In this exercise we look for the share of Li replaced by Na at which Li (bcc) has a maximum zone-centre vibration frequency of 224 cm⁻¹, within 20 cm⁻¹. The calculations are done with PET-OMAD-S in UPET. Runs are available only at 0, 25, 75 and 100 %, and no intermediate settings may be used.

The first run, at 100 %, gives 127 cm⁻¹. The first run sat at the very edge of the available settings, and its value came out too low. That leaves only one direction in which to move, so the next run uses 25 %. The result is 269 cm⁻¹. The target therefore lies between the results at 25 % and 100 %, so the next run is at 75 %, which lies between them. It gives 185 cm⁻¹. The target of 224 cm⁻¹ falls between the results for 25 % and 75 %, two neighbouring settings, and neither of these results lies within the tolerance. The nearer is 75 %, at 185 cm⁻¹. If the result changed linearly between the two settings, the target would be reached at about 52 %.